To find a crystal among 8 crystals of space group R3 whose formation energy equals -0.99 eV/atom within 0.03 eV/atom, we calculated the formation energy candidate by candidate using r2SCAN+D4 in the unnamed code. Each candidate's mean atomic mass was known beforehand and is given in the table below.

```
candidate	mean atomic mass (u)
AlGa4InP6	51
LiAgBi2O6	63
Al2GaInO6	33
AlGa4InSb6	96
AlGa4InAs6	73
AlGa4InN6	42
SiBPN4	18
Ag3SI	97
```

The choice of candidates was guided by earlier results for crystals of space group R3, in which a higher mean atomic mass mostly goes together with a higher formation energy. The first candidate, AlGa4InSb6, gives a formation energy of -0.20 eV/atom. The value exceeds the target, and we therefore selected LiAgBi2O6, whose mean atomic mass of 63 u is lower. Its calculation gives -1.01 eV/atom. The crystal thus meets the target of -0.99 eV/atom within the tolerance and is the one the search was aimed at.